Task: find the share of P replaced by As at which the formation energy of Al2GaP3 (Imm2) reaches -0.4842 eV/atom, within 0.0060 eV/atom. Calculations with PBE in the unnamed code. Runs are available only at 0, 33.3, 66.7 and 100 %.

At 33.3 %: -0.5241 eV/atom. Too low. One run does not show the direction, so a second run at 100 %: -0.4415 eV/atom. A line through the last two results gives about 66 %. Nearest setting is 66.7 %, result -0.4806 eV/atom. That meets the tolerance. No further runs needed.